**Screening crystals of space group I4/mmm that contain platinum for a target value of phonon-limited resistivity at 300 K**

The task is to find one of 9 crystals of space group I4/mmm that contain platinum whose phonon-limited resistivity at 300 K is 17.91 μΩ cm, within 0.60 μΩ cm. The phonon-limited resistivity at 300 K is obtained from calculations with PBEsol in the unnamed code, made for a single candidate at a time.

Previous calculations have already established the Drude plasma energy of the candidates, and these values are listed here.

| candidate | Drude plasma energy (eV) |
|---|---|
| Pt2Ge | 7.02 |
| CuPt3 | 4.94 |
| Pd3Pt | 6.73 |
| AgPt2 | 6.02 |
| Cu3Pt | 6.42 |
| AgPt3 | 5.28 |
| Al4Pt | 7.40 |
| Ag3Pt | 6.55 |
| AuPt3 | 5.94 |

Earlier results for crystals of space group I4/mmm that contain platinum show that those with a higher Drude plasma energy mostly have a lower phonon-limited resistivity at 300 K. This guides the choice among the candidates.

The first candidate is Pt2Ge, whose phonon-limited resistivity at 300 K comes out as 5.97 μΩ cm. To raise the result, a crystal with a lower Drude plasma energy is chosen, namely AgPt3 at 5.28 eV, and it yields 17.56 μΩ cm. This is the crystal that was sought, and the search ends here.